# Finding the pressure that gives LaTaSe4 (Cmc2_1) its desired lattice parameter b

Calculations with PET-OMat-S, performed in UPET, are used to locate the pressure at which LaTaSe4 (Cmc2_1) has a lattice parameter b of 17.7338 Å, within 0.0100 Å. Within this study, a crystal can be computed at 0, 0.5, 1 and 1.5 GPa only.

An initial run is made at 0 GPa, and it gives 17.8236 Å. It is well established that pressure usually shortens the lattice parameters. As the current result was too high, the setting 1 GPa was the sensible next choice, and it returned 17.6360 Å.

A straight line through the last two runs reaches the target at about 0.48 GPa. The nearest available setting is 0.5 GPa, which gives 17.7285 Å. That is close enough to the target of 17.7338 Å, so the search stops after three runs.